The search covers 10 selenium-doped crystals that contain sulfur. The goal is a substitution energy of 0.18 eV within 0.02 eV, calculated for each candidate in turn with PBE in the unnamed code.

Previous calculations supply the change in volume per atom of all candidates, listed below.

```
candidate,crystal structure,defect,change in volume (%)
MnCd2S3,P3m1,"Se-doped, cell of 24 atoms",1.13
PbS,rock salt,"Se-doped, cell of 32 atoms",0.68
Pb3TeS2,P-3m1,"Se-doped, cell of 24 atoms",-1.31
CuAsS,Pnma,"Se-doped, cell of 24 atoms",1.36
CdS,P6_3mc,"Se-doped, cell of 48 atoms",0.56
TaSnS2,P6_3/mmc,"Se-doped, cell of 32 atoms",0.74
MgZn2Cd2S5,R3m,"Se-doped, cell of 40 atoms",0.76
LaMo6S8,R-3,"Se-doped, cell of 30 atoms",0.92
Hg3S2Cl2,I2_13,"Se-doped, cell of 28 atoms",0.71
ZnS,R3m,"Se-doped, cell of 40 atoms",0.79
```

For selenium-doped crystals that contain sulfur, previous calculations show that change in volume per atom and substitution energy mostly rise together. A larger change in volume per atom thus points to a higher substitution energy, and we choose accordingly. The search begins with Se-doped Hg3S2Cl2. The calculation yields a substitution energy of -0.12 eV. To raise the value, you take Se-doped CuAsS, with a larger change in volume per atom (1.36 %), and obtain 0.18 eV. That matches the target of 0.18 eV, and the search ends after two runs.